### Hf3NbO8 (Pm-3m): setting the strain normal to the plane with the biaxial strain in the (001) plane

Using r2SCAN in VASP, we look for the biaxial strain in the (001) plane that brings the strain normal to the plane of Hf3NbO8 (Pm-3m) to −0.7 %, with a tolerance of 0.1 %. The available settings are limited to -3, -1.5, +1.5 and +3 %.

At −1.5 %, the first calculation yields 0.7 %. Our current value is too high, and a crystal that is stretched in a plane usually gets thinner across it. The search therefore moves to +3 %, which gives −1.2 %. From a straight line through the previous two runs, the estimate is about +1.8 %. The next run is at +1.5 %, as near to it as we can get, giving −0.6 %. This is close enough to the target, and no further runs are needed.